Matching a wanted band gap within a set of crystals of space group I4/mmm that contain nitrogen

Which of 9 crystals of space group I4/mmm that contain nitrogen has a band gap of 1.046 eV, within 0.100 eV? We calculate the band gap for one candidate at a time, with LDA in Quantum ESPRESSO 7.5. The table shows the mean nearest-neighbour distance for each candidate. These values come from earlier calculations.

| candidate | mean nearest-neighbour distance (Å) |
|---|---|
| KLi2BN2 | 1.8225 |
| Li2CN2 | 1.5423 |
| KCu2BN2 | 1.8255 |
| W4N3 | 2.1055 |
| HfNb2CN2 | 2.1987 |
| Li2GeN2 | 1.8176 |
| Hf4TiN5 | 2.1722 |
| Sc2InN3 | 2.1953 |
| Li2SiN2 | 1.7627 |

Earlier results hold a useful hint for crystals of space group I4/mmm that contain nitrogen. Those with a larger mean nearest-neighbour distance tend to have a smaller band gap. So the mean nearest-neighbour distance guides the search.

The first candidate is KCu2BN2. Its band gap comes out as 0.421 eV.

The value is below the target. Next comes Li2GeN2, whose mean nearest-neighbour distance is smaller at 1.8176 Å. The result is 1.097 eV.

The result is close enough to 1.046 eV, and the search stops here.